Goal: find the volume per atom at which HfN (CsCl type) has a pressure of −19.6 GPa (±1.0 GPa). All runs used PBE0 in VASP 6.6.1. Runs are only available at 10.822, 11.498, 11.724 and 11.949 Å³.

I started at 11.498 Å³ and got −15.4 GPa. A smaller volume means a higher pressure. With the current value too high, that points to 11.724 Å³, and the run there gives −19.2 GPa. That is close enough, so the search stops after two runs.